### Finding a crystal with a given surface energy among films that contain titanium

The question was which of 11 films that contain titanium has a surface energy of 1.123 J/m², within 0.070 J/m². The surface energy was calculated with MACE-MPA-0 in MACE 0.3.16, for one candidate at a time. For each candidate the mean nearest-neighbour distance was known beforehand from earlier calculations, as shown in the following table.

```
candidate       crystal structure    film  mean nearest-neighbour distance (Å)
Ti3Pb2O8(110)                C2/m  16.0 Å                                 1.98
TiNbO4(010)                  Cmmm  13.5 Å                                 1.96
ZrHfTi2O8(100)               Imm2  10.1 Å                                 1.93
TiNbMo2(010)                 Imm2   6.7 Å                                 2.69
TiAlO3(11-20)                 R3c   4.9 Å                                 1.84
TiWO4(001)                   P2/c   9.8 Å                                 1.91
TiVO4(100)                  I-4m2   3.8 Å                                 1.83
TiNb(110)                I4_1/amd   4.6 Å                                 2.65
TiO(10-10)                  P-62m  11.4 Å                                 2.00
TiAl(110)                  P4/mmm   9.9 Å                                 2.77
TiWN2(11-20)                P-6m2   7.1 Å                                 2.04
```

In the search, use was made of earlier results for films that contain titanium, which show that a higher surface energy is mostly found together with a larger mean nearest-neighbour distance. The first candidate taken was TiVO4(100), and its surface energy came out as 0.477 J/m². Too low, so the search moved to a larger mean nearest-neighbour distance, choosing TiWN2(11-20) at 2.04 Å. It gave 2.080 J/m². By a linear estimate through the last two results, the target lies at a mean nearest-neighbour distance of about 1.91 Å. Among the remaining candidates, TiWO4(001) is closest, at 1.91 Å, and gave 0.985 J/m². A linear estimate from the last two results places the target at a mean nearest-neighbour distance of about 1.93 Å. The nearest remaining candidate is ZrHfTi2O8(100), at 1.93 Å, which gave 0.726 J/m². Against the rule of thumb, ZrHfTi2O8(100) took the result further from the target. Evidently the mean nearest-neighbour distance is not the only thing that matters, and the search went on. To bring the result up, TiO(10-10) was taken next, as its mean nearest-neighbour distance of 2.00 Å is larger. It gave 1.139 J/m². With this value the target of 1.123 J/m² is reached within the tolerance, and this crystal was taken as the answer after five runs.